Among 11 crystals that contain lithium, is there one whose maximum zone-centre phonon frequency without LO shift comes to 342 cm⁻¹, within 20 cm⁻¹? The maximum zone-centre phonon frequency without LO shift of each candidate is worked out in turn, using PBEsol in VASP. For each candidate, the bulk modulus has already been calculated. Those values are as follows.

```
candidate	bulk modulus (GPa)
LiLuO2 (I4_1/amd)	109.55
Li2TaNbO6 (R-3)	148.78
Li2InCd (F-43m)	41.80
LiAgSnN2 (P-4m2)	95.39
LiMgP (half-Heusler)	56.22
Li2AlGaO4 (C2/m)	140.69
LiAgH2 (R-3m)	40.17
Cs2LiGaCl6 (Fm-3m)	24.92
NaLi2P (Heusler)	40.57
Ba2LiBrO6 (Fm-3m)	91.48
LiMg2Pt (Heusler)	76.22
```

Earlier results for crystals that contain lithium show that those with a higher bulk modulus mostly have a higher maximum zone-centre phonon frequency without LO shift as well, which helps to guide the choice. For LiMg2Pt, the first crystal calculated, the maximum zone-centre phonon frequency without LO shift is 366 cm⁻¹. Since the value is above the target, a crystal with a lower bulk modulus comes next. LiMgP, whose bulk modulus is 56.22 GPa, yields 348 cm⁻¹. With that result, the search has found its crystal, after two runs.